This study searches among 15 crystals of space group C2/c for one with a formation energy of -0.9343 eV/atom, to within 0.0700 eV/atom, calculating candidates one by one with PBE in the unnamed code.

The mean nearest-neighbour distance of each candidate is already known from earlier calculations and is listed in the table below.

| candidate | mean nearest-neighbour distance (Å) |
|---|---|
| SrCa2 | 3.99 |
| KFeTe2 | 2.81 |
| RbBiO2 | 2.30 |
| TiSiGe | 2.59 |
| Na2LiAgO2 | 2.12 |
| YScGaN3 | 2.19 |
| CsBiO2 | 2.33 |
| GaAuS3 | 2.39 |
| NaLiAg2O2 | 2.11 |
| AgAuAs2O6 | 1.78 |
| Cr2Cl5 | 2.36 |
| Zr2PtSnS8 | 2.48 |
| ScNbO4 | 1.94 |
| Li2WO3 | 1.98 |
| YScAlN3 | 2.15 |

Earlier results for crystals of space group C2/c show that those with a larger mean nearest-neighbour distance mostly have a higher formation energy. This trend guides the choice of the next candidate.

For GaAuS3, the first candidate, the result is -0.1889 eV/atom.

The value is above the target. The next candidate therefore has a smaller mean nearest-neighbour distance: ScNbO4, at 1.94 Å, gives -3.0358 eV/atom.

Joining the last two results with a straight line points to a mean nearest-neighbour distance of about 2.27 Å. Among those still untried, RbBiO2 (2.30 Å) is nearest, and its result is -1.3351 eV/atom.

A straight line through the last two results puts the target at a mean nearest-neighbour distance of about 2.38 Å. Of the crystals left, Cr2Cl5 comes nearest (2.36 Å), and it gives -0.9670 eV/atom.

This crystal meets the requirement, and the search is complete after four runs.